Problem: for SiO2 (rutile), which uniaxial strain along z brings the width of the top valence band to 2.88 eV within 0.01 eV? Each trial is an LDA calculation in the unnamed plane-wave code. Runs are possible only at -3, -2.4, -1.8 and 0 %.

Start at -1.8 %: the result is 2.83 eV. One run below the target fixes no direction, so a second is made at -2.4 %, giving 2.85 eV. A linear estimate gives about -3.30 %. The nearest setting that can be run is -3 %. It gives 2.88 eV. This is within the tolerance, and the search stops here, after three runs.